### Search over biaxial strain in the (001) plane for a chosen volume per atom of Cr2CdS4 (spinel)

Using PBE in the unnamed code, I searched for the biaxial strain in the (001) plane at which Cr2CdS4 (spinel) has a volume per atom of 19.902 Å³, to within 0.020 Å³. The available runs cover 0, +0.75, +1.5 and +2.25 % and nothing in between.

My first calculation is at 0 %. It gives 19.575 Å³. At this point the value was too low, and it is known that stretching a crystal usually gives it more volume. Following that, I tried +1.5 %, which gave 19.796 Å³. The linear estimate from the last two points is +2.22 %. I take +2.25 % as the nearest available setting. It gives 19.899 Å³. This result meets the target within the tolerance, and three runs were enough.